Goal: a band gap of 1.807 eV (tolerance 0.010 eV) for AlGaInP3 (Imm2), by adjusting the biaxial strain in the (001) plane. Method: r2SCAN in GPAW 26.7.0. The crystal structures were relaxed beforehand with PBEsol. The available settings are limited to 0, +1, +2 and +3 %, and I have no runs at any other value.

I started at 0 % and obtained 1.841 eV. I started at the end of the available range and got a value that was too high. That leaves only the settings on one side, and I continued with +1 %, which gave 1.809 eV. The result lies within the tolerance of the target, so no further runs are needed.